We look for the biaxial strain in the (0001) plane that brings the effective hole mass of CdGeO3 (R-3c) to 1.835 mₑ, to within 0.010 mₑ, with PBEsol calculations run in GPAW. You can run the calculation at -2, -1, 0, +1 and +2 %, but at no other setting.

We start at 0 % and obtain 1.920 mₑ. The value exceeds the target. To find the direction, a second run is made at −2 %. It gives 1.764 mₑ. A straight line through the last two results points to roughly −1.1 %. We take −1 %, the nearest setting available, and get 1.832 mₑ. That meets the target 1.835 mₑ within the tolerance. Search complete after three runs.